**Finding a crystal with a set elastic constant C11 among crystals of space group P6_3/mmc**

Among 14 crystals of space group P6_3/mmc, the aim was an elastic constant C11 of 416 GPa to within 10 GPa. Each candidate was calculated in turn with MACE-MPA-0 in MACE 0.3.16. From earlier calculations, the candidates had the following values of mean nearest-neighbour distance:

| candidate | mean nearest-neighbour distance (Å) |
|---|---|
| Mn3Si | 2.4695 |
| Hf2RuC | 2.3994 |
| Zr2TiN | 2.4792 |
| LiSnPb | 3.1464 |
| TaC | 2.1332 |
| CoPdGe | 2.5081 |
| LaZnRu2 | 2.7598 |
| Ti2RuC | 2.2542 |
| Ta2Ga | 2.6969 |
| Li9Pb4 | 2.8700 |
| Zr2RuC | 2.4329 |
| Mg3Sn | 3.1565 |
| Ti2TaC2 | 2.1226 |
| NbMnC2 | 2.0961 |

We relied on a trend seen earlier for crystals of space group P6_3/mmc, where those with a larger mean nearest-neighbour distance mostly had a lower elastic constant C11.

The search began with TaC, at 348 GPa. Since the result was too low, we chose NbMnC2, with a smaller mean nearest-neighbour distance of 2.0961 Å. It gave 422 GPa. This crystal was the one sought, which ended the search.